This section identifies which of 12 crystals of four elements reaches a minimum direct gap of 2.68 eV to within 0.10 eV. Each candidate is calculated in turn with r2SCAN in the unnamed plane-wave code. The candidates and their known mean atomic mass are as follows.

```
candidate    structure  mean atomic mass (u)
AlIn2Sb2As        Imm2                  95.8
SrZrAl2O6       P4/mmm                  32.9
Ti2SnPb3O9      P4/mmm                  65.3
ZnBe3SeS3          R3m                  33.4
AlInAsP           Pmm2                  61.9
KTi2AlO6        P4/mmm                  25.8
KNaNb2O6           R3m                  34.4
MgCdGe2P4          I-4                  50.7
MgPbAsP     I2_12_12_1                  84.4
Li4Zn4AsP3       P-43m                  38.1
MgSc2HfO6           R3                  38.9
YAlInN3           P3m1                  45.5
```

Earlier results for crystals of four elements link a higher mean atomic mass to a smaller minimum direct gap in most cases, and the candidates are chosen accordingly.

The calculation begins with Ti2SnPb3O9 and yields 2.08 eV. The value is too low. We therefore turn to MgCdGe2P4, whose mean atomic mass is lower at 50.7 u, and obtain 1.80 eV. Against the rule of thumb, MgCdGe2P4 leads away from the target, indicating that the mean atomic mass alone does not decide the result. We continue the search. Being below the target, the result calls for a lower mean atomic mass. The next candidate, KNaNb2O6 at 34.4 u, gives 2.77 eV. This crystal is therefore the one sought, found after three runs.